The aim of this search is to find the biaxial strain in the (0001) plane at which the band gap of AlN (wurtzite) reaches 4.19 eV, within 0.02 eV. The question is answered with AM05 calculations in Quantum ESPRESSO. It should be kept in mind that the runs are restricted to the settings -0.75, 0, +0.75 and +1.5 %.

As a starting point, a run at 0 % yields 4.04 eV. This is too low, and a single run does not show which way the setting should move, so a second run is made at −0.75 %. It gives 4.19 eV. With this result the target of 4.19 eV is met within the tolerance, and the search ends.